The aim is to find the biaxial strain in the (001) plane at which the volume per atom of Si2P2O (Cmc2_1) reaches 19.011 Å³, within 0.060 Å³. Calculations with MACE-MPA-0 in MACE 0.3.16 are used to answer this. Because the runs were restricted to -2, -1, 0, +1 and +2 %, intermediate settings are not considered here.

A first calculation is made at -2 % and gives 18.286 Å³. As the result is too low and stretching a crystal usually gives it more volume, the search moves to -1 %. That run gives 18.582 Å³.

Drawing a straight line through the two most recent results puts the target near +0.4 %. The closest setting that can be used, 0 %, yields 18.885 Å³. Since the last step did not go far enough, the setting is moved further in the same direction, to +1 %, where the result is 19.200 Å³. The target 19.011 Å³ falls between the results for 0 % and +1 %, which are adjacent settings. Both miss the tolerance. Closest: 0 %, at 18.885 Å³. A straight line between the two results crosses the target near +0.4 %.

The following table collects every run described in this article, arranged in the sequence in which it was performed.

```
strain (%)  volume per atom (Å³)
-2                        18.286
-1                        18.582
0                         18.885
1                         19.200
```